## Choosing from crystals that contain bismuth by volume per atom

To find which of 10 crystals that contain bismuth comes within 0.300 Å³ of a volume per atom of 16.405 Å³, I ran BLYP in SIESTA 5.4.2 for one candidate at a time.

The table gives the known mean atomic mass of each candidate.

```json
[
  {"candidate": "ScGa2BiO6 (R3)", "mean atomic mass (u)": 49},
  {"candidate": "TaPb2BiO6 (P4/mmm)", "mean atomic mass (u)": 90},
  {"candidate": "Ca2NbBiO6 (P4/mmm)", "mean atomic mass (u)": 48},
  {"candidate": "LaGa2BiO6 (R3)", "mean atomic mass (u)": 58},
  {"candidate": "Al3BiO6 (R3)", "mean atomic mass (u)": 39},
  {"candidate": "HgBiO2 (P6_3/mmc)", "mean atomic mass (u)": 110},
  {"candidate": "Sc3BiO6 (R3)", "mean atomic mass (u)": 44},
  {"candidate": "Ca2TaBiO6 (P4/mmm)", "mean atomic mass (u)": 57},
  {"candidate": "CaZrBi2 (R-3m)", "mean atomic mass (u)": 137},
  {"candidate": "Sr2TaBiO6 (P4/mmm)", "mean atomic mass (u)": 66}
]
```

Among crystals that contain bismuth, a higher mean atomic mass has mostly gone with a larger volume per atom in earlier results. That guided the choice here.

1. For Ca2NbBiO6, the first candidate, the result is 15.894 Å³.
2. Since the value is too low, the next choice is Ca2TaBiO6, whose mean atomic mass is higher at 57 u. The result is 15.834 Å³.
3. Against the rule of thumb, Ca2TaBiO6 moved the value away from the target. The mean atomic mass evidently does not decide alone. I continued from there. Since the value is too low, the next choice is LaGa2BiO6, whose mean atomic mass is higher at 58 u. The result is 13.096 Å³.
4. Contrary to expectation from mean atomic mass, the result for LaGa2BiO6 lies further from the target. The search continues with another candidate. Since the value is too low, the next choice is TaPb2BiO6, whose mean atomic mass is higher at 90 u. The result is 16.469 Å³.

This is the crystal in question. The search is finished after four runs.